For Ba2HfTiO6 (P4/mmm), the pressure giving a density of 7.217 g/cm³ within 0.020 g/cm³ is sought through CHGNet 0.3.0 calculations in the chgnet package. We considered exclusively the values 0, 3, 6, 9 and 12 GPa.

A first calculation at 0 GPa returns 7.089 g/cm³. Because pressure raises the density, a result that is too low points to 3 GPa as the next setting. This run gives 7.218 g/cm³. This value is within the tolerance, and the search stops here after two runs. By interpolation, a value of exactly 7.217 g/cm³ lies at about 2.98 GPa.